### Search over share of Ga replaced by In for a target lattice parameter c in GaAlSb2 (P-4m2)

For GaAlSb2 (P-4m2), runs with PBE in CP2K 2026.2 search for the share of Ga replaced by In that brings the lattice parameter c to 6.2806 Å, within 0.0100 Å. Sampling is restricted to 0, 33.3, 66.7 and 100 %, with nothing in between.

With 33.3 % as the starting point, the value is 6.3037 Å. One point cannot show which way lowers the value, so a second run is made at 0 %: 6.2437 Å. Neither 0 % nor 33.3 % hits the target of 6.2806 Å within the tolerance, although the two neighbouring settings bracket it. With 6.3037 Å, 33.3 % comes closest. On a straight line between their results, the target falls at about 20 %.